# NaF (rock salt): biaxial strain in the plane normal to [111] required for a target pressure

Search over the biaxial strain in the plane normal to [111] for NaF (rock salt), target pressure −1.19 GPa, tolerance 0.08 GPa. Method PBE, program unnamed. Runs can be set up at -2.5, -2.08, -1.67, -1.25, -0.83, -0.42, +0.42, +0.83, +1.25, +1.67, +2.08 and +2.5 %. Intermediate settings are not possible.

At +2.5 % the first run gives −1.37 GPa. With the value too low, +0.83 % is taken next, since stretching a crystal lowers the pressure in it. Obtained: −0.48 GPa. Straight-line estimate: +2.16 %. Next run at the nearest available setting, +2.08 %. Result −1.16 GPa. The target was −1.19 GPa, and this result is within tolerance. Done.

Each of the runs above appears in the following table, earliest first.

| strain (%) | pressure (GPa) |
|---|---|
| 2.5 | −1.37 |
| 0.83 | −0.48 |
| 2.08 | −1.16 |